Target: a band gap of 0.882 eV, with a tolerance of 0.040 eV. Candidates: 8 crystals that contain arsenic. Each is calculated in turn with PBEsol in Quantum ESPRESSO 7.5. Earlier calculations give the following values of formation energy for the candidates:

```
candidate	structure	formation energy (eV/atom)
Ga4In3Sb2As5	R3m	-0.164
GaAs	rock salt	-0.045
GaIn4AsP4	Cm	-0.229
InBAsP	P3m1	0.147
Ga3In3As5P	Pmm2	-0.238
Al3AsPN	Imm2	-0.574
Al3Ga2InAs4P2	P1	-0.364
Ga4AsP3	Amm2	-0.376
```

We choose candidates with one rule in mind: in earlier results for crystals that contain arsenic, those with a higher formation energy mostly had a smaller band gap.

1. The calculation for Ga4AsP3, our first candidate, gives a band gap of 1.246 eV.
2. The last value is too high. A higher formation energy points to Ga3In3As5P, at −0.238 eV/atom, which gives 0.000 eV.
3. A linear estimate based on the last two results gives a formation energy of about −0.336 eV/atom. The closest remaining candidate, Al3Ga2InAs4P2 with −0.364 eV/atom, gives 0.876 eV.

That matches the target within the tolerance. This crystal is the one we were looking for.